The pressure is sought at which Ge2Sn2Se3S (Pm) has a lattice parameter c of 11.06 Å (tolerance 0.02 Å). Runs are done with rev-vdW-DF2 in VASP. The search is confined to 0, 1.5, 3 and 4.5 GPa, since runs are possible at these settings only.

A first run at 0 GPa gives a value of 11.24 Å. Status: the value is too high. It is known that pressure usually shortens the lattice parameters. Setting 3 GPa lies on the side this indicates, and its result is 10.94 Å.

A straight line through the two latest points meets the target near 1.8 GPa, so 1.5 GPa is chosen. Result: 11.06 Å. This agrees with the target within tolerance, which ends the search.